For YAs (rock salt) I wanted the biaxial strain in the (001) plane at which the product of resistivity and mean free path reaches 79.43 ×10⁻¹⁶ Ω m², within 1.00 ×10⁻¹⁶ Ω m². I searched for it with r2SCAN calculations in the unnamed plane-wave code. The available settings are -4.5, -3, -1.5 and 0 %. No runs are possible between or beyond these values.

The first run, at -1.5 %, gave 87.81 ×10⁻¹⁶ Ω m². The result lies above the target, but one run says nothing about the direction, so I added a run at -4.5 %. That gave 69.38 ×10⁻¹⁶ Ω m².

A linear estimate from the last two runs points to about -2.9 %. I used -3 %, the closest available setting, and it gave 78.81 ×10⁻¹⁶ Ω m². Since this lies within the tolerance, no further runs were needed. The search took three runs in total.

I collect all the runs from this section in the following table, in the order in which they were made.

| strain (%) | resistivity × mean free path (×10⁻¹⁶ Ω m²) |
|---|---|
| -1.5 | 87.81 |
| -4.5 | 69.38 |
| -3 | 78.81 |